# Finding the biaxial strain in the (0001) plane that gives Na2LiBr2Cl (P3m1) a chosen density

At what biaxial strain in the (0001) plane does the density of Na2LiBr2Cl (P3m1) reach 2.897 g/cm³, within 0.008 g/cm³? Calculations with PET-OMat-S in UPET answer this. The available settings are -3, -2, -1 and 0 %. No others can be computed.

At 0 %, the result is 2.880 g/cm³. So far the result is too low. We know that stretching a crystal usually lowers its density. That points to -2 %, which gives 2.961 g/cm³. The runs at -2 % and 0 % lie on either side of the target. A run at -1 %, between them, gives 2.919 g/cm³. -1 % and 0 % are neighbours, and the target of 2.897 g/cm³ falls between their results. Neither is close enough. The better of the two is 0 %, at 2.880 g/cm³. Between them, a straight line crosses 2.897 g/cm³ at about -0.4 %.